This search covers 13 crystals that contain fluorine. The goal is a mean nearest-neighbour distance of 2.796 Å, within 0.030 Å. Candidates are calculated one at a time with PBEsol in the unnamed plane-wave code. We already have the mean atomic mass of each candidate. The table shows these values.

| candidate | structure | mean atomic mass (u) |
|---|---|---|
| Ba4Cl5F3 | Pm | 65.3 |
| SnSF2 | P4/mmm | 47.2 |
| LaTeF | P6_3mc | 95.2 |
| KNaNiF4 | I4mm | 28.1 |
| ScInF6 | R-3 | 34.2 |
| MgZnH3F | Amm2 | 18.6 |
| ZrGaP2F | P-6m2 | 48.4 |
| Na2IF | R-3m | 48.0 |
| Ca2ClF3 | R3m | 28.8 |
| ZrSF2 | P4/mmm | 40.3 |
| Rb2AgPdF6 | Fm-3m | 49.9 |
| K2MnCoF6 | P4/mmm | 30.6 |
| TiCuF6 | P-1 | 28.2 |

The choice is guided by earlier results for crystals that contain fluorine. In those, the mean atomic mass and the mean nearest-neighbour distance mostly increase together. A higher mean atomic mass therefore points to a larger mean nearest-neighbour distance.

1. First comes ZrGaP2F. The calculated mean nearest-neighbour distance is 2.336 Å.
2. This is too low. So we pick a crystal with a higher mean atomic mass: Ba4Cl5F3, with 65.3 u. It gives 2.788 Å.

This crystal meets the tolerance. The search ends after two runs.